Finding the biaxial strain in the (001) plane that gives AlCo2CuO4 (C2/m) its target strain normal to the plane

At which biaxial strain in the (001) plane does the strain normal to the plane of AlCo2CuO4 (C2/m) hit 0.71 %, within 0.10 %? We find out by running PET-OMAD-S calculations in UPET. We can run the calculations at -1.5, -0.75, +0.75 and +1.5 % and at no other settings.

We start at +1.5 % and get -1.44 %. So far the result is too low. We know that a crystal that is stretched in a plane usually gets thinner across it, so that points to -0.75 % as the next setting. It gives 0.73 %. That is inside the tolerance, so the search stops here after two runs.